This protocol describes a search for the biaxial strain in the (0001) plane at which the minimum direct gap of LaY4N5 (R-3m) equals 0.715 eV within 0.005 eV. All runs use r2SCAN in the unnamed code. No settings other than -1, 0, +1 and +2 % can be used for a run.

We begin with 0 %, which yields 0.780 eV. Too high. To learn the direction, we make a second run at -1 %, which yields 0.716 eV. Since this value is within the tolerance, we stop here, after two runs.